**Tuning the lattice parameter c of Al2Ga2AsP3 (Amm2) through the share of Ga replaced by In**

Our task concerns Al2Ga2AsP3 (Amm2). We look for the share of Ga replaced by In at which its lattice parameter c is 11.0228 Å, within 0.0200 Å. The calculations use PET-OMAD-S and run in UPET 0.3.1. Only the following settings can be chosen for a run: 0, 25, 50, 75 and 100 %.

Our starting point is 100 %. There the calculation gives 11.4686 Å.

The first run sat at one end of the range of settings, and its result came out too high. That leaves settings on one side only. The next run, at 50 %, gives 11.1961 Å.

From the last two runs, a linear estimate gives about 18 %. The nearest available setting is 25 %. It yields 11.1087 Å.

The last two runs define a straight line. That line hits the target near 0 %. We run at 0 %, the nearest setting, and obtain 11.0143 Å.

This value lies within the tolerance. The search ends after four runs.

For reference, the following table collects all the runs in the order we made them.

\begin{tabular}{lr}
\hline
share replaced (\%) & c (Å) \\
\hline
100 & 11.4686 \\
50 & 11.1961 \\
25 & 11.1087 \\
0 & 11.0143 \\
\hline
\end{tabular}